Which share of N replaced by P gives TiTaN2 (P4/mmm) the wanted density?

The aim is a density of 8.29 g/cm³ for TiTaN2 (P4/mmm), within 0.10 g/cm³, by changing the share of N replaced by P. Each setting was calculated with LDA, using VASP. Keep in mind that we can only run the calculations at 0, 25, 50, 75 and 100 %, so the answer has to be one of those settings.

At 0 %, the starting point, the result is 10.90 g/cm³. Starting at an extreme setting has a useful consequence here: the value was too high, so every remaining candidate lies on the same side. The next run used 25 % and returned 9.93 g/cm³. If the value changed linearly, the target would be reached near 67 %. So the next run is at 75 %, the nearest setting available, giving 8.27 g/cm³. The run at 75 % gives 8.27 g/cm³, which is within the tolerance. That makes three runs altogether.